The target is a Poisson's ratio of 0.2816 for BaS (rock salt), within 0.0009. The corresponding pressure is located by a sequence of PBEsol calculations in Quantum ESPRESSO. The set of settings at which runs are possible is limited to 0, 0.5, 1 and 1.5 GPa.

The search begins at 0 GPa, where the value is 0.2645.

The search began at an extreme of the available settings. The value obtained there was too low, which leaves only settings on one side. Of these, 1 GPa is taken next and gives 0.2762.

A linear estimate from the last two runs gives about 1.46 GPa. Since 1.5 GPa is the nearest available setting, it is used next, yielding 0.2816.

The target, 0.2816, is thus reached within the tolerance after three runs.